**Search among crystals that contain aluminium for a wanted band gap**

Calculations with WC in SIESTA were run one candidate at a time to find which of 13 crystals that contain aluminium had a band gap of 3.6 eV, within 0.1 eV. Structural relaxation had been carried out earlier with PBEsol, and the relaxed structures were used as given. Before the search, the mean atomic mass of every candidate was already known. The values are listed here.

| candidate | structure | mean atomic mass (u) |
|---|---|---|
| Ba3TiAl2O8 | Cm | 45.8 |
| AlGa2In3Sb6 | Cm | 103.5 |
| AlMo4S8 | F-43m | 51.3 |
| GaAlAs2 | Cm | 61.6 |
| AlGaO3 | Cm | 28.9 |
| Nb2AlC | P6_3/mmc | 56.2 |
| GaAlAs2 | P3m1 | 61.6 |
| La2YAlO6 | P4/mmm | 49.0 |
| LaAlO3 | cubic perovskite | 42.8 |
| Al4GaBN6 | P3m1 | 22.7 |
| AlInO3 | C2/m | 38.0 |
| AlAuHgO4 | R3m | 69.8 |
| Ti3AlC2 | P6_3/mmc | 32.4 |

Among crystals that contain aluminium, earlier results indicated that the band gap was mostly smaller where the mean atomic mass was higher. The search was guided by this.

AlInO3 was taken first, and its band gap came out at 2.4 eV.

Because the last result was too low, Al4GaBN6, with a lower mean atomic mass of 22.7 u, was calculated next and gave 3.6 eV.

With this result close enough to 3.6 eV, the search among the crystals was complete.